### Finding the biaxial strain in the (10-10) plane at which CdZnS2 (R3m) reaches a target mean nearest-neighbour distance

At what biaxial strain in the (10-10) plane does CdZnS2 (R3m) reach a mean nearest-neighbour distance of 2.366 Å, within 0.001 Å? Calculations with PBEsol in VASP can answer that, as follows. Runs can be set up at -1.5, -1, -0.5 and 0 %, but not at any setting other than these.

The first run, at -1.5 %, gives 2.357 Å. Here it helps to recall that stretching a crystal usually moves its atoms apart. The value is currently too low, so the next run uses -0.5 % and gives 2.366 Å. That falls within the tolerance around the target, which ends the search.